## The density of Si3Ge (P-4m2) as a function of biaxial strain in the (110) plane

The aim is to find the biaxial strain in the (110) plane that brings the density of Si3Ge (P-4m2) to 3.089 g/cm³ within 0.005 g/cm³, using PET-OMAD-S calculations performed in UPET 0.3.1. The available runs are restricted to the settings 0, +1.2, +2.4 and +3.6 %.

The initial run is made at +1.2 % and gives 3.122 g/cm³. The last value was too high. Because stretching a crystal usually lowers its density, the search continued at +3.6 %, where the value is 3.054 g/cm³. A straight line through the last two runs reaches the target at about +2.4 %. The nearest available setting is +2.4 %, which gives 3.086 g/cm³. With this result the target of 3.089 g/cm³ is met within the tolerance, and the search ends.